The aim was to find which of 9 crystals of space group R3m has a minimum direct gap of 3.4 eV, within 0.1 eV. Candidates were calculated one after another using MS2 in VASP 6.6.1. Before these calculations, the structures were relaxed with PBE, which is a different method.

The candidates and their known mean atomic mass are listed below.

| candidate | mean atomic mass (u) |
|---|---|
| GeSnTeSe | 99.5 |
| GaInP2 | 61.6 |
| NaScTeS | 56.9 |
| Al5As4P | 46.6 |
| Si3Sn2 | 64.3 |
| NaAgIBr | 84.4 |
| V2MnCoAs2 | 60.9 |
| Ga3In4P7 | 63.2 |
| SiC | 20.0 |

Among crystals of space group R3m, a higher mean atomic mass mostly goes with a smaller minimum direct gap, according to earlier results. We use this to guide the search. We started with Si3Sn2, which gave 0.3 eV. Since the value was below the target, we chose a crystal with a lower mean atomic mass. The choice was SiC, at 20.0 u, which gave 3.4 eV. It is therefore the crystal that was looked for. The search required two runs.